The aim is to find, among 13 crystals of three elements, a crystal whose Debye temperature is 637.29 K to within 20.00 K. Candidates were calculated one after another using PBEsol in the unnamed plane-wave code. The following table lists the mean nearest-neighbour distance of each candidate, taken from earlier calculations.

| candidate | structure | mean nearest-neighbour distance (Å) |
|---|---|---|
| TiCrSb2 | P-3m1 | 2.711 |
| HfNbGe2 | P4/mmm | 2.639 |
| ZrGeO4 | Cmmm | 1.942 |
| SiGe4Sn3 | P-43m | 2.518 |
| Hg5Te2Se3 | R3m | 2.684 |
| MgZnO2 | R3m | 1.969 |
| GaBAs2 | P3m1 | 2.197 |
| In4Se5S | P1 | 2.553 |
| Zr4SiGe7 | Cm | 2.660 |
| Al5B3N8 | Pm | 1.688 |
| Y3ScO | Pm-3m | 2.599 |
| ZrHf2N4 | R3m | 2.109 |
| MgZnSe2 | R3m | 2.472 |

Earlier results for crystals of three elements show that those with a larger mean nearest-neighbour distance mostly have a lower Debye temperature. This tendency guides the choice of the next candidate.

Starting with Zr4SiGe7, the result is 432.79 K.

The next candidate is GaBAs2, selected for its smaller mean nearest-neighbour distance of 2.197 Å, since the previous value was too low. Its result is 421.41 K.

Contrary to the rule of thumb, the result for GaBAs2 moved away from the target, so the mean nearest-neighbour distance is evidently not the only factor. The search continues. As the result falls short of the target, the search moves to a smaller mean nearest-neighbour distance. The next candidate, ZrGeO4 (1.942 Å), yields 647.77 K.

The result falls within the tolerance, so this crystal is the one that was looked for, and the search ends after three runs.